Find one of 10 crystals of space group P4/mbm that contain oxygen whose effective electron mass is 0.373 mₑ, within 0.009 mₑ. You compute the candidates one after another using PBE in VASP 6.6.1.

The table below lists the band gap of each candidate, taken from earlier calculations.

| candidate | band gap (eV) |
|---|---|
| SrSnO3 | 1.381 |
| HfPbO3 | 2.253 |
| MgHfO3 | 2.046 |
| SrHfO3 | 3.698 |
| Sr2ZrSnO6 | 2.704 |
| LiTaO3 | 2.392 |
| Sr2ZrHfO6 | 3.815 |
| Sr2ZrPbO6 | 1.148 |
| NaTaO3 | 2.290 |
| Sr2HfSnO6 | 2.667 |

Earlier results for crystals of space group P4/mbm that contain oxygen show that a larger band gap mostly goes with a larger effective electron mass. We use this to choose the next candidate.

First you compute HfPbO3 and get 0.290 mₑ. Since the value falls short of the target, Sr2ZrSnO6 comes next, with a larger band gap of 2.704 eV. It gives 0.376 mₑ. That matches the target of 0.373 mₑ, and the search ends after two runs.